This search goes through 10 phosphorus vacancies in crystals that contain phosphorus to find one with a defect formation energy of 2.588 eV, within 0.100 eV. The defect formation energy is calculated with PET-OMat-S+D3(BJ) in UPET, one candidate at a time.

Since the maximum shift of a host atom of each candidate was calculated earlier, we can list it right away:

```
candidate    crystal structure                                                              defect  max. shift of a host atom (Å)
Al4AsP3                     Cm                           P vacancy (site 3 of 3), cell of 31 atoms                          0.391
Al2GaIn2P5               I-4m2                          P vacancy (next to 4 Al), cell of 29 atoms                          0.181
Al2GaB3P3N3              P-62m                                         P vacancy, cell of 35 atoms                          0.170
AlGaInP3                    Cm           P vacancy (next to 1 Al, 1 Ga and 2 In), cell of 35 atoms                          0.427
PtP2                      Pa-3                                         P vacancy, cell of 23 atoms                          0.220
InCuPI              I2_12_12_1                                         P vacancy, cell of 31 atoms                          1.165
Mg2ZnAsP                  P3m1                                         P vacancy, cell of 29 atoms                          0.328
LiHgP                      R3m  P vacancy, +3% biaxial strain in the (111) plane, cell of 23 atoms                          0.734
Ga5InP6                   P3m1                           P vacancy (site 1 of 6), cell of 35 atoms                          0.208
AlP                       Pa-3                                         P vacancy, cell of 31 atoms                          0.523
```

Here a trend helps: among phosphorus vacancies in crystals that contain phosphorus, a larger maximum shift of a host atom mostly goes with a lower defect formation energy, according to earlier results. This guides which candidate to try next.

To start, we calculate the P vacancy in LiHgP and obtain 1.168 eV.

Because the result is too low, we choose the P vacancy in AlGaInP3, whose maximum shift of a host atom of 0.427 Å is smaller. Its result is 2.533 eV.

That value is close enough to the target of 2.588 eV, and this crystal is the one the search was after. It took two runs.